**Determination of the share of Se replaced by S at which Ge3Sb2Te3Se3 (Cm) attains a target density**

The share of Se replaced by S at which the density of Ge3Sb2Te3Se3 (Cm) reaches 5.36 g/cm³, within 0.03 g/cm³, was sought by calculations at the PET-MAD-S 1.6 level with UPET. The accessible settings are restricted to 0, 33.3, 66.7 and 100 %, and no runs are possible at any other value.

The search was started at 0 %. The result was 5.57 g/cm³. A value above the target was obtained in the first run, which used a setting at one end of the range. The search is therefore continued on the one remaining side, with 33.3 %. The result is 5.37 g/cm³. This lies within the tolerance, and the search is ended.